We ask at which pressure the volume per atom of Ga2InBN4 (P3m1) reaches 10.407 Å³, within 0.030 Å³, and answer this with r2SCAN calculations in the unnamed plane-wave code. Calculations are available only at the following settings: 0, 4, 8 and 12 GPa.

A first calculation at 4 GPa gives a value of 10.812 Å³. The current value is too high, and the physics offers a clear guide here: pressure lowers the volume per atom. Following this, the search turns to 8 GPa, where the value is 10.609 Å³. A linear estimate from the last two results places the target near 12.0 GPa. We therefore run at 12 GPa, the closest available setting, and obtain 10.422 Å³. The value falls within the tolerance, and the search stops here, having used three runs.

The table below lists every run described above, in the order in which it was carried out.

```
pressure (GPa)  volume per atom (Å³)
4                             10.812
8                             10.609
12                            10.422
```